# Searching among crystals that contain indium for a chosen volume per atom

Among 11 crystals that contain indium, the task is to identify a crystal whose volume per atom equals 14.1 Å³ within 0.7 Å³. Each candidate in turn is calculated with rSCAN in VASP.

Each candidate's mean atomic mass is known from the outset and is listed below.

| candidate | mean atomic mass (u) |
|---|---|
| LaInO3 (P3m1) | 60 |
| YGaIn2N4 (Pm) | 56 |
| YIn (CsCl type) | 102 |
| AlGaInN3 (P3m1) | 42 |
| Ti3InC (Pm-3m) | 54 |
| ScIn3N4 (P-43m) | 56 |
| In3BP4 (P-43m) | 60 |
| Al3In (Cu3Au type) | 49 |
| AlIn2N3 (P3m1) | 50 |
| Al3InSb4 (R3m) | 85 |
| AlIn2Sb3 (I-4m2) | 104 |

For crystals that contain indium, it is known from earlier results that the mean atomic mass and the volume per atom mostly rise together: those with a higher mean atomic mass tend to have a larger volume per atom. This served as a guide in choosing.

The first calculation is made for YGaIn2N4 and gives 15.0 Å³. The value exceeds the target, and the search therefore moves to a lower mean atomic mass. For Ti3InC, with a mean atomic mass of 54 u, the result is 15.1 Å³. Against the rule of thumb, Ti3InC lies further from the target than the previous candidate. Evidently the mean atomic mass is not all that counts, and further candidates are considered. Since the result lies above the target, the next candidate should have a lower mean atomic mass. This is AlIn2N3, with 50 u, and its calculation gives 13.8 Å³. The result agrees with the target of 14.1 Å³ within the tolerance, and the search among the crystals ends here.